Among 12 crystals of space group I4_1/a, we look for a lattice parameter a of 6.0505 Å, within 0.0500 Å, by computing one candidate at a time with PBEsol in GPAW 26.7.0.

The table below lists the mean atomic mass, which we know in advance for all candidates.

\begin{tabular}{lr}
\hline
candidate & mean atomic mass (u) \\
\hline
In4Ag & 113.43 \\
LuVO4 & 48.32 \\
NaAlH4 & 9.00 \\
CaWO4 & 47.99 \\
BiPO4 & 50.66 \\
In4Pd & 113.14 \\
ZrHfS4 & 66.33 \\
VInO4 & 38.29 \\
BiAsO4 & 57.98 \\
CaMoSe4 & 75.32 \\
CaZnF4 & 30.24 \\
LuNbS4 & 66.02 \\
\hline
\end{tabular}

Earlier results for crystals of space group I4_1/a show that those with a higher mean atomic mass mostly have a larger lattice parameter a, and this guides the choice of candidates.

Our first calculation, for BiPO4, gives 4.9115 Å. Since the result is too low, the next candidate has a higher mean atomic mass. In4Pd (113.14 u) gives 6.0677 Å. This crystal fulfils the criterion, which concludes the search.